Here I looked for the pressure that gives NbAlO4 (P-4m2) a density of 5.7 g/cm³, allowing a deviation of 0.1 g/cm³. All runs used PBEsol in GPAW. Since the calculations can only be done at 0, 5, 10 and 20 GPa, the question really comes down to which of these settings gets closest.

I started at 0 GPa, which gives 5.2 g/cm³. The current result is too low, and pressure raises the density. Putting those two together, the next setting to try was 5 GPa. It gave 5.4 g/cm³. Drawing a straight line through the last two results puts the target at roughly 12.5 GPa. The closest setting I could use is 10 GPa, and it gives 5.5 g/cm³. From the last two runs, a linear estimate gives about 20.0 GPa. Taking the nearest available setting, 20 GPa, the result is 5.7 g/cm³. That is within the tolerance, so the search stops here.

Below are all the runs described above, listed in the order I made them.

```
pressure (GPa)  density (g/cm³)
0                           5.2
5                           5.4
10                          5.5
20                          5.7
```